# Selecting among sheets that contain sulfur by electron affinity

The search covers 11 sheets that contain sulfur for an electron affinity of 5.46 eV ± 0.06 eV. Each candidate is calculated separately with rev-vdW-DF2 in Quantum ESPRESSO 7.5.

Earlier calculations provide the following band gaps for the candidates.

| candidate | form | band gap (eV) |
|---|---|---|
| Sn2SbS2I3 | single layer | 1.15 |
| Sb2S3 | 3 layers | 0.40 |
| Ge4SeS3 | single layer | 1.17 |
| WMoS4 | 2 layers | 1.25 |
| Bi2Sb2Te5S | single layer | 0.70 |
| HfS2 | 2 layers | 0.74 |
| PtSnS4 | 2 layers | 0.96 |
| Ge2Sb2S5 | parallel, S over a deeper S | 0.48 |
| GeS | 5 layers | 1.21 |
| ZrHf4S10 | 2 layers | 1.08 |
| W2SeS3 | 4 layers | 1.00 |

For sheets that contain sulfur, earlier results link a larger band gap to a smaller electron affinity in most cases. This trend guides which candidate comes next. Ge2Sb2S5 is calculated first and gives 5.10 eV. Sb2S3 follows, chosen for its smaller band gap of 0.40 eV. Result: 5.40 eV. This is close enough to 5.46 eV. The crystal sought has been found after two runs.